For MgGeN2 (P3m1), the strain normal to the plane depends on the biaxial strain in the (0001) plane. This search finds the biaxial strain in the (0001) plane that gives a strain normal to the plane of 0.5 %, within 0.1 %. The calculations are done with PBE+D3(BJ) in GPAW 26.7.0. Calculations are restricted to the settings -1, -0.5, +0.5 and +1 %.

A first calculation is made at +1 %. It returns −0.5 %.

The value so far is too low. Since a crystal that is stretched in a plane usually gets thinner across it, the next setting is taken from the side this points to. That setting is −0.5 %. It gives 0.2 %.

The last two results define a straight line. This line meets the target at about −1.14 %. The next run uses the nearest setting, −1 %, and gives 0.5 %.

The result matches the target of 0.5 % within the tolerance. No further runs are needed.

The table below lists all runs described above, in the order in which they were made.

| strain (%) | normal strain (%) |
|---|---|
| 1 | −0.5 |
| −0.5 | 0.2 |
| −1 | 0.5 |